## Finding the biaxial strain in the (001) plane at which NiW (Pmm2) reaches a given mean nearest-neighbour distance

For NiW (Pmm2), the biaxial strain in the (001) plane was sought at which the mean nearest-neighbour distance equalled 2.544 Å to within 0.001 Å. The runs used PBEsol in VASP. Runs were possible only at the following settings: -1.5, -1, -0.5 and 0 %.

At 0 %, the first run gave 2.541 Å. The first run sat at one end of the range of settings and fell short of the target. With settings left on one side only, -0.5 % was chosen next. It gave 2.544 Å. This value was accepted as within the tolerance, which ended the search.